## Finding the compressive stress along z at which Rh (fcc) reaches a target volume per atom

Here the compressive stress along z is varied until the volume per atom of Rh (fcc) comes to 13.65 Å³, allowing 0.02 Å³ either way. Each run is an r2SCAN calculation in the unnamed plane-wave code. Of all the settings one might want, only -2, 0, 2 and 8 GPa can actually be computed.

Starting at 0 GPa, the calculation gives 13.72 Å³. The value is above the target. With only one point the direction is unknown, so I tried -2 GPa next, which gives 13.75 Å³.

The linear estimate from the last two runs is about 4.7 GPa. The nearest setting I can use is 2 GPa, and it gives 13.69 Å³. The direction was right, but the step was too short. At 8 GPa the result is 13.60 Å³. The neighbouring settings 2 GPa and 8 GPa give results on either side of 13.65 Å³, but both miss the tolerance, and there is nothing in between to try. The better of the two is 2 GPa, with 13.69 Å³. Linear interpolation between them suggests the target would be reached at about 4.7 GPa.